For NbAlO4 (P-4m2), we look for the pressure at which the lattice parameter c comes to 5.1263 Å, allowing 0.0060 Å either way. We use PBE in VASP for each calculation. Only the settings 0, 2, 4, 6 and 8 GPa can be used for the runs, so we have to pick from this list.

We start at 8 GPa and get 5.0994 Å.
Our result is too low, so we need to move the setting. We know that pressure usually shortens the lattice parameters. That points us to 6 GPa, which gives 5.1254 Å.
We have hit the target of 5.1263 Å closely enough, so no more runs are needed. In total the search took two runs.